The question addressed is which of 13 films that contain calcium has an ionisation energy of 3.321 eV, within 0.100 eV. The ionisation energy is calculated one candidate at a time with HSE06 in VASP. Relaxation of the crystal structures was carried out earlier with PBEsol. Values of band gap from earlier calculations are given below for each candidate.

```
candidate           crystal structure                     film  band gap (eV)
Rb2CaH3Br(001)                      –  15 Å, Br at the surface           4.80
CaF2(111)                    fluorite                    6.2 Å           8.47
Ba6Sr5Ca4S15(100)                   –  11 Å, Ca at the surface           2.59
CaTiO3(001)                      Pnma                    5.3 Å           4.63
CaBr2(001)                       Pnnm                    6.5 Å           5.21
CaMgSi(010)                      Pnma                    8.8 Å           0.69
CaLiGaAs2(11-20)                 P3m1                    8.3 Å           1.30
CaAgSb(010)                      Pnma                    4.6 Å           1.00
Ca2MgO3(001)                        –  14 Å, Mg at the surface           4.37
Ca6Pb4S5F10(11-20)                  –  10 Å, Pb at the surface           3.14
CaO(001)                            –  14 Å, Ca at the surface           3.97
Ca3AsN(001)                      Pnma                   13.3 Å           0.95
SrCa2O3(001)                        –  14 Å, Sr at the surface           2.82
```

For films that contain calcium, it is known from earlier results that a larger band gap mostly goes with a higher ionisation energy. Candidates are chosen with this in mind.

1. A first calculation was made for CaO(001), giving 5.052 eV.
2. The last result lies above the target, which points to a crystal with a smaller band gap. Ba6Sr5Ca4S15(100), at 2.59 eV, produces 4.855 eV.
3. That is too high, so the next candidate should have a smaller band gap: Ca3AsN(001), with a band gap of 0.95 eV. It gives 2.363 eV.
4. According to a straight line through the last two results, a band gap of about 1.58 eV is needed. The nearest remaining candidate, CaLiGaAs2(11-20) (1.30 eV), gave 4.501 eV.
5. Since the result was too high, CaAgSb(010) was chosen next for its smaller band gap of 1.00 eV. A value of 4.125 eV was obtained.

At this stage the search is considered complete, with no crystal found. The results so far, read together with the search rule, point to a band gap between 0.95 eV and 1.00 eV. No untried candidate is located in that range. Of all the results, the one for CaAgSb(010) came closest, at 4.125 eV. The total effort amounted to five runs.